Crystals that contain hydrogen: looking for a chosen volume per atom

The aim is to find, among 11 crystals that contain hydrogen, one whose volume per atom is 18.77 Å³ to within 0.40 Å³. Each candidate is calculated in turn with vdW-DF-cx, using SIESTA. The table below lists the mean atomic mass of each candidate, which is already known.

| candidate | structure | mean atomic mass (u) |
|---|---|---|
| PHF2 | P2_12_12_1 | 17.5 |
| AlSiPbH | P3m1 | 65.8 |
| H2SeO3 | P1 | 21.5 |
| Sc2H2C | I-4m2 | 20.8 |
| CaH2O2 | P-3m1 | 14.8 |
| BaInH3 | cubic perovskite | 51.0 |
| Lu2H2C | I-4m2 | 72.8 |
| Y2H2C | I-4m2 | 38.4 |
| Sr2PH | P3m1 | 51.8 |
| BaLiH3 | cubic perovskite | 29.5 |
| Sc2H3Br3 | R32 | 41.6 |

Among crystals that contain hydrogen, a higher mean atomic mass has mostly gone with a larger volume per atom in earlier results. We use that to guide the choice.

The search begins with Lu2H2C. Its volume per atom is 19.42 Å³.

The result is too high, so the next mean atomic mass should be lower. AlSiPbH has 65.8 u. It gives 18.63 Å³.

With that, the crystal we were after is found, after two runs.